# Finding the biaxial strain in the (100) plane that gives MgZn4O5 (Cm) a wanted density

Using rigid-ion Morse in LAMMPS, we calculate the density of MgZn4O5 (Cm) at several values of the biaxial strain in the (100) plane until it reaches 5.261 g/cm³, within 0.008 g/cm³. Here the available settings are -2, -1, 0, +1 and +2 %, and results exist for no others.

A first calculation at 0 % yields 5.172 g/cm³.

As the value we have is too low, we use the fact that stretching a crystal usually lowers its density to decide where to go next. This points to -2 %, for which the calculation gives 5.258 g/cm³.

This is within the tolerance, so the search ends here after two runs.